At which share of Zr replaced by Sn does the density of Zr3GeO8 (I-42m) come to 6.46 g/cm³, within 0.06 g/cm³? Calculations with MACE-MPA-0 in MACE 0.3.16 answer this. Runs are possible at 0, 33.3, 66.7 and 100 % only.

A first run at 0 % returns 5.75 g/cm³. The opening run takes the outermost setting and falls short of the target. No setting lies further out, so the next candidate is 66.7 %. It gives 6.49 g/cm³. With this result inside the tolerance, the search concludes after two runs.